We searched among 16 crystals that contain tellurium for one with a Young's modulus of 45.40 GPa, within 1.00 GPa, calculating the Young's modulus with PET-MAD-S 1.6 in UPET for one candidate at a time. Earlier calculations provide the volume per atom for each candidate, and these values are collected in the following table.

```
candidate            volume per atom (Å³)
Ta4AlTe4Se4 (F-43m)                 25.69
PdPtTe4 (P2_1/c)                    25.00
Hg10TeSe8S (Cm)                     29.94
Ga6SbPTe4 (C2/m)                    23.33
Mg3ZnHg2Te6 (P3m1)                  33.51
Mg6TeSeS4 (P3m1)                    24.90
Cd6TeSe3S2 (Pm)                     28.60
MgAg2GeTe4 (I-4)                    31.92
K2YTe2F (Cmmm)                      31.23
ZnHg2Te2Se (Imm2)                   30.96
MgZn3Te2Se2 (P3m1)                  26.67
Zn5Te3Se2 (R3m)                     26.17
Ga4Te2SeS3 (Cm)                     26.66
MgCd4Te5 (R3m)                      34.90
MgAlInTe2S2 (C2)                    29.15
Zn3CdTe2Se2 (P3m1)                  27.12
```

The choice of candidates was guided by earlier results for crystals that contain tellurium, in which a larger volume per atom mostly goes together with a lower Young's modulus. We began with MgCd4Te5, for which the calculation yields 26.98 GPa. The value falls short of the target, and we therefore selected ZnHg2Te2Se, whose volume per atom of 30.96 Å³ is smaller. Its calculation gives 44.85 GPa. Its value matches the target of 45.40 GPa within the tolerance, so this is the crystal that was sought.